Calculations with LDA in VASP 6.6.1 are used to find the strain along [110] under uniaxial stress at which the transverse strain of Ba2ZrTiO6 (P4/mmm) equals 0.23 % to within 0.05 %. Runs can only be made at the following settings: -2, -1, +1 and +2 %.

The initial calculation is made at +2 % and returns -0.48 %. Status: the value is too low. It is known that a crystal that is stretched in one direction usually shrinks across it. Setting -1 % lies on the side this indicates, and its result is 0.26 %. This agrees with the target within tolerance, which ends the search.